Strain along [010] under uniaxial stress needed for a given mean nearest-neighbour distance in Co8Si3Ge (Pm)

Co8Si3Ge (Pm): the strain along [010] under uniaxial stress that gives a mean nearest-neighbour distance of 2.2743 Å within 0.0010 Å is sought. Each run uses PBEsol in VASP 6.6.1. We can compute at -3, -2, -1 and 0 %, and at no setting in between.

Run 1: 0 %, result 2.2943 Å. As stretching a crystal usually moves its atoms apart, a value that is too high calls for a step toward −1 %. That run gives 2.2868 Å. A straight line through the last two runs reaches the target near −2.7 %. Nearest available setting −3 % gives 2.2738 Å. This is within tolerance of the target, so the search ends.